This section determines the biaxial strain in the (001) plane at which HfTiGe2 (Pmma) has a volume per atom of 17.120 Å³, to within 0.007 Å³, using PBEsol calculations in VASP 6.6.1. Only a fixed set of settings could be run, namely 0, +1.2, +2.4 and +3.6 %.

The first run, at 0 %, gave 16.901 Å³. The last result was too low, and because stretching a crystal usually gives it more volume, the following run used +2.4 %. It returned 17.102 Å³. The last step went the right way but not far enough, so I continued to +3.6 %, which gave 17.119 Å³. With this value inside the tolerance, I ended the search, having made three runs.